Target: change in volume per atom of ReTeS (P-6m2) equal to −9.870 %, within 0.400 %. The pressure needed is found from PBE+D3(BJ) calculations in VASP. The available settings are limited to 2, 4, 6 and 8 GPa.

A first run at 8 GPa gives −10.668 %.

The first run was made at an end of the available range and gave a value that was too low, so only settings on one side remain. 4 GPa was run next and gave −6.537 %.

Since the target falls between the values at 4 GPa and 8 GPa, a run at 6 GPa follows. Result: −8.687 %.

The results for the neighbouring settings 6 GPa and 8 GPa enclose the target of −9.870 %, but neither lies within the tolerance, so no suitable setting was found. The nearer of the two is 8 GPa, which gave −10.668 %. Interpolating linearly, the target is reached at about 7.2 GPa.